The aim is to find, among 11 crystals of space group P-42m, a crystal whose bulk modulus is 43.94 GPa within 2.00 GPa. Each candidate is calculated in turn with PBE in GPAW. Earlier calculations give the formation energy of each candidate, as listed below.

```
candidate  formation energy (eV/atom)
Al4SbAsP2                     -0.4316
Zn2CdHgS4                     -0.6056
Y4P2Se2S                      -1.2810
Si6GeSn                        0.0822
Si2Ge5C                        0.3070
Si6SnPb                        0.2083
In4Sb2AsP                     -0.1577
In4SbAs2P                     -0.1962
In4SbAsP2                     -0.1893
Si6SnC                         0.3087
SiGe5C2                        0.5209
```

For crystals of space group P-42m, earlier results show that the bulk modulus is mostly higher when the formation energy is higher, so the next candidate is chosen with that in mind. First up is Si6SnC, with a result of 90.52 GPa. That lies above the target. Choosing a lower formation energy leads to Y4P2Se2S, at -1.2810 eV/atom, which gives 42.99 GPa. It is therefore the crystal that was sought, and no further candidates need checking.